For Li2TaNbO6 (R3), the biaxial strain in the (0001) plane giving an in-plane stress of 1.7 GPa, within 0.4 GPa, was sought. The runs used PBEsol in VASP 6.6.1. Runs were available for -1.6, -0.8, +0.8 and +1.6 %, and only for these.

The search began at -1.6 %, which gave -3.9 GPa. The value so far was too low. Because more stretching needs more tensile stress, the next run used -0.8 %, which gave -1.9 GPa. From the last two runs, a linear estimate placed the target near +0.64 %. Since +0.8 % was the closest available setting, it was used, giving 1.8 GPa. With this the target of 1.7 GPa was met within the tolerance, and the search stopped.